The question is which of 14 crystals of space group P-3m1 has a mean nearest-neighbour distance of 2.5272 Å, within 0.0400 Å. I calculated the mean nearest-neighbour distance one candidate at a time with SevenNet-0 in SevenNet 0.13.0. The table below gives the known mean atomic mass of each candidate.

| candidate | mean atomic mass (u) |
|---|---|
| HfTiO4 | 48.39 |
| Zn6SeSO4 | 47.28 |
| BaMg2P2 | 49.58 |
| AgAu5Sn6 | 150.41 |
| BaAg2Se2 | 102.20 |
| In3Sb2As | 110.48 |
| SrZn2P2 | 56.07 |
| WMoN2 | 76.95 |
| CrPdSb2 | 100.48 |
| Ti2CrWN4 | 48.45 |
| Na2LiFeF6 | 22.28 |
| LaYAl2O6 | 37.78 |
| Ti4Fe2CN | 41.15 |
| CoPd | 82.68 |

In earlier results for crystals of space group P-3m1, the ones with a higher mean atomic mass mostly had a larger mean nearest-neighbour distance, which is what I used here.

1. The first run, on Ti4Fe2CN, gives 2.2218 Å.
2. The value is too low, so WMoN2 is tried next for its higher mean atomic mass of 76.95 u. It gives 2.1923 Å.
3. That result for WMoN2 goes against the trend, so the mean atomic mass alone doesn't decide it. I continued from this point. To bring the value up, In3Sb2As is chosen for its higher mean atomic mass (110.48 u). Result: 2.9622 Å.
4. Fitting a straight line to the last two results, the target should be at a mean atomic mass of roughly 91.54 u. The closest remaining candidate is CoPd (82.68 u), which gives 2.5424 Å.

That matches 2.5272 Å, so this is the crystal I was after, found in four runs.